At which strain along [0001] under uniaxial stress does the density of TaGe2 (P6_222) come to 11.36 g/cm³? The tolerance is 0.01 g/cm³. Runs are done with PBEsol in GPAW. The available settings are -0.5, 0, +0.5 and +1 %. No others can be run.

Starting point: 0 %. Result: 11.39 g/cm³. The value so far is too high. It is known that stretching a crystal usually lowers its density. So the next setting is +1 %. It gives 11.32 g/cm³. By a straight line through the last two results, the target lies near +0.43 %. +0.5 % is the closest setting available. It yields 11.36 g/cm³. The value is within the tolerance. The target was 11.36 g/cm³. Runs made: three runs.